Among 14 crystals that contain iridium, a crystal with a transverse speed of sound of 2.471 km/s, within 0.050 km/s, was sought. Candidates were calculated one after another with PET-OMat-S in UPET. Earlier calculations had already given the volume per atom of every candidate. These values were as follows.

| candidate | structure | volume per atom (Å³) |
|---|---|---|
| Ti4CoIr3Sb4 | P-43m | 19.04 |
| TiIrSi2 | Pmmm | 13.87 |
| CoPt6IrSi8 | Cm | 14.76 |
| Al3CoNiIr | P4mm | 12.50 |
| PtIrSi2 | Pmc2_1 | 14.90 |
| Co2NiIr | P4/mmm | 11.87 |
| TaCoCuIr | Pmmm | 13.60 |
| Ni4IrSi10 | Immm | 13.76 |
| Ta3Ir4MoSi4 | Pm | 14.79 |
| Hf2Ti5IrSi8 | Pm | 15.33 |
| PdIr | P4/mmm | 14.78 |
| Ir4Si3Ge | Pm | 14.93 |
| Co5Ir5Ru2 | P3m1 | 13.07 |
| CuPtIr | half-Heusler | 15.77 |

In earlier results for crystals that contain iridium, those with a larger volume per atom had mostly shown a lower transverse speed of sound. The candidates were selected on this basis.

1. First, PdIr was calculated, giving 2.640 km/s.
2. The value lay above the target. Hf2Ti5IrSi8, with a larger volume per atom of 15.33 Å³, was calculated next and gave 3.410 km/s.
3. The result for Hf2Ti5IrSi8 moved away from the target, against the rule of thumb, so the volume per atom was not all that counted. The search went on. A result that high called for a larger volume per atom. The next candidate, Ti4CoIr3Sb4, with a volume per atom of 19.04 Å³, gave 2.465 km/s.

The result matched the target of 2.471 km/s within the tolerance, so this crystal was the one sought.